Runs with PBE in VASP 6.6.1 determine at which biaxial strain in the (110) plane the mean nearest-neighbour distance of Ca6SbAsN2 (Fm-3m) comes to 2.5645 Å, within 0.0030 Å. Calculations are available only at -2.4, -1.2, 0, +1.2 and +2.4 %.

A first run at 0 % gives 2.6117 Å. The current value is too high, and stretching a crystal usually moves its atoms apart. The search therefore moves to −1.2 %, which yields 2.5886 Å. By linear estimate from the last two runs, the target lies at about −2.5 %. The run at −2.4 %, the nearest setting available, gives 2.5657 Å. With the target of 2.5645 Å met within tolerance, no further run is needed. The search took three runs.